A density target and a screen of crystals of space group P-6m2

To find a crystal among 10 crystals of space group P-6m2 with a density of 4.9 g/cm³ (within 0.3 g/cm³), I calculated candidates one at a time using PBEsol in SIESTA. The table lists the known mean atomic mass for each candidate.

| candidate | mean atomic mass (u) |
|---|---|
| Ti4AlGeC2 | 39 |
| SiGe | 50 |
| Na6GeO | 28 |
| Na2NbAuO4 | 50 |
| ScInN2 | 47 |
| HfTaNb2N4 | 75 |
| Cd2Cu2AsP | 76 |
| HfTaNi6 | 89 |
| ZnCdO2 | 52 |
| TiNbN2 | 42 |

Going by earlier results for crystals of space group P-6m2, those with a higher mean atomic mass mostly have a higher density. This guides which one to try.

First up is ZnCdO2, which gives 6.5 g/cm³. Too high. Moving to a lower mean atomic mass, the next candidate is TiNbN2 at 42 u, giving 6.9 g/cm³. Here TiNbN2 breaks the rule of thumb, moving away from the target, so more than mean atomic mass matters. To bring the value down, Na6GeO is next, as its mean atomic mass is lower (28 u). The result is 2.1 g/cm³. Based on a straight line through the previous two results, a mean atomic mass of about 36 u should do it. That makes Ti4AlGeC2 (39 u) the best choice left, and it gives 4.9 g/cm³. This crystal matches 4.9 g/cm³ within tolerance, which ends the search.